For NbC (rock salt), the biaxial strain in the (001) plane giving a Fermi velocity of 8.39 ×10⁵ m/s, to within 0.02 ×10⁵ m/s, was sought through a series of calculations with revPBE in PySCF. The geometries used here came from an earlier relaxation with PBEsol. At no setting other than -1.6, -0.8, 0, +0.8 and +1.6 % was a run possible.

Starting at 0 %, the calculation returned 8.24 ×10⁵ m/s. The value lay below the target. Since a single run gave no direction, a second was made at +1.6 %, giving 8.02 ×10⁵ m/s.

The straight line through the two most recent results crossed the target near -1.09 %. At -0.8 %, the nearest available setting, the result was 8.32 ×10⁵ m/s. From the last two runs, a linear estimate placed the target at roughly -1.36 %. The nearest setting available was -1.6 %, which gave 8.39 ×10⁵ m/s. This was within the tolerance, and the search ended.